Ti (hcp): share of Ti replaced by Sc required for a target maximum zone-centre vibration frequency

We seek the share of Ti replaced by Sc at which the maximum zone-centre vibration frequency of Ti (hcp) reaches 259.30 cm⁻¹ within 0.80 cm⁻¹, using calculations with PBEsol in VASP. Calculations are available only at 0, 50, 87.5 and 100 %.

A first run at 87.5 % gives 242.47 cm⁻¹.

This is too low, and one run does not show which way to go, so a second run is made at 100 %. It gives 235.32 cm⁻¹.

A straight line through the last two runs reaches the target at about 58 %. The nearest available setting, 50 %, gives 259.52 cm⁻¹.

This meets the target within tolerance, which ends the search.